**Searching crystals that contain gallium for a wanted band gap**

The goal is a band gap of 0.325 eV, within 0.070 eV. There are 10 crystals that contain gallium to choose from, and each is calculated with LDA in FLEUR MaX-R8.1 only when needed. Structures were not relaxed with the method used here but earlier, with r2SCAN.

Each candidate's mean atomic mass is given below. It does not need to be calculated:

| candidate | structure | mean atomic mass (u) |
|---|---|---|
| GaAu2 | I4/mmm | 154.6 |
| GaN | zinc blende | 41.9 |
| AlGaCu2O4 | P-3m1 | 36.0 |
| GaIn3As3P | Pmm2 | 83.7 |
| Ga2CuPS2 | I-4m2 | 49.7 |
| CaGa2C2 | P2/m | 40.7 |
| Ga2Ru | P4/mmm | 80.2 |
| ScGaO3 | P6_3/mmc | 32.5 |
| GaAlSb2 | P-4m2 | 85.1 |
| Al3Ga2As3P2 | R3m | 50.7 |

The choice is guided by earlier results for crystals that contain gallium, where a smaller band gap is mostly found together with a higher mean atomic mass. We start with GaAu2. Its band gap comes out as 0.000 eV. That is too low, so the next candidate should have a lower mean atomic mass: GaAlSb2, with 85.1 u. It gives 0.323 eV. That is within the tolerance, so this crystal is the answer, found after two runs.